The target is a minimum direct gap of 1.88 eV for Na2Se (antifluorite), within 0.01 eV, and the setting to find is the biaxial strain in the (001) plane. The runs used PBEsol in Quantum ESPRESSO. The setup allows runs at 0, +1, +2 and +3 % and at no other settings.

I started at 0 %, which gives 1.99 eV. With the first run at the limit of the range giving a value that was too high, every remaining setting lies on one side of it. Next in line was +2 %, which gave 1.87 eV. The result is within the tolerance. The search is finished after two runs. An interpolation between the runs places exactly 1.88 eV at about +1.83 %.